## A screen of crystals of space group C2 for a desired minimum direct gap

The aim is to identify, among 10 crystals of space group C2, one with a minimum direct gap of 3.9 eV within 0.1 eV, and to this end the candidates are calculated one at a time with PBE in SIESTA. The geometries were not relaxed anew here, but taken from an earlier relaxation with PBEsol.

The mean atomic mass of each candidate is already known and is listed in the table below.

| candidate | mean atomic mass (u) |
|---|---|
| YScSi2O7 | 27.46 |
| YAlSi2O7 | 25.82 |
| ScAlSi2O7 | 21.83 |
| Si5Ge6Pb | 65.28 |
| GeO2 | 34.88 |
| Zn5Te2S3 | 67.83 |
| SiGeSn2O8 | 38.84 |
| ZrSi2O6 | 27.04 |
| LuScSi2O7 | 35.28 |
| LaYSi2O7 | 36.00 |

For crystals of space group C2, earlier results indicate that a higher mean atomic mass mostly comes with a smaller minimum direct gap. This relation is used to direct the search.

1. The search opens with YScSi2O7, for which the minimum direct gap comes to 5.0 eV.
2. Because the value exceeds the target, SiGeSn2O8 is tried next, since its mean atomic mass of 38.84 u is higher. It returns 2.7 eV.
3. From a straight line through the last two results, the target should correspond to a mean atomic mass of roughly 32.90 u, and the nearest remaining candidate, GeO2 with 34.88 u, gives 3.7 eV.

Across the three runs carried out, no crystal met the requirement. The guiding rule and the values already obtained indicate that the desired mean atomic mass should lie between 27.46 u and 34.88 u, and because none of the untried candidates falls inside these bounds, the search was brought to an end. The nearest value was found for GeO2, namely 3.7 eV.